# Crystals that contain carbon: finding a crystal by its Young's modulus

Task: pick out, from 11 crystals that contain carbon, one with a Young's modulus of 410.9 GPa (within 10.0 GPa). The Young's modulus comes from PET-MAD-S 1.6 runs in UPET, one crystal per run. Below is the formation energy for each candidate. These values come from earlier calculations.

| candidate | formation energy (eV/atom) |
|---|---|
| In2CS (R-3m) | 0.2536 |
| Ca2AuC (Cmcm) | 0.0080 |
| Nb2VC3 (Immm) | -0.6252 |
| TaMo2CN2 (P3m1) | -0.5886 |
| V3WC4 (P-3m1) | -0.2782 |
| GeC (rock salt) | 1.2595 |
| Si2Ge2SnC (Cm) | 0.2885 |
| Zr2CN (P4/mmm) | -1.5712 |
| TaNbC2 (P321) | -0.3001 |
| Nb8C3N5 (Pmmm) | -0.9955 |
| Hf2CN (P4/mmm) | -1.5826 |

Earlier results for crystals that contain carbon show a pattern. Those with a higher formation energy mostly have a lower Young's modulus. This guides our choice.

Start with Nb2VC3. The calculated Young's modulus is 392.5 GPa.

The value falls short. We choose Zr2CN next, since its formation energy, -1.5712 eV/atom, is lower. It gives 380.9 GPa.

Zr2CN does not follow the rule of thumb. Its result is further from the target. Other things besides the formation energy matter, so we press on. A lower formation energy should bring the value up. So we try Hf2CN, at -1.5826 eV/atom. The result is 401.0 GPa.

The search ends here. This crystal is the one.